We sought the biaxial strain in the (001) plane at which the volume per atom of Co2Sn3 (P-4c2) reaches 17.714 Å³ to within 0.040 Å³, using PBEsol calculations in VASP 6.6.1. Runs are available at -2, -1, 0, +1 and +2 % and at no other settings.

We began at +2 %, which yielded 17.882 Å³. The value obtained so far was too high. Since stretching a crystal usually gives it more volume, the next run used 0 %, which gave 17.497 Å³. The last two results, joined by a straight line, point to about +1.1 %. A calculation at the nearest available setting, +1 %, gave 17.692 Å³. The result is within the tolerance, and no further runs were needed. In total the search took three runs.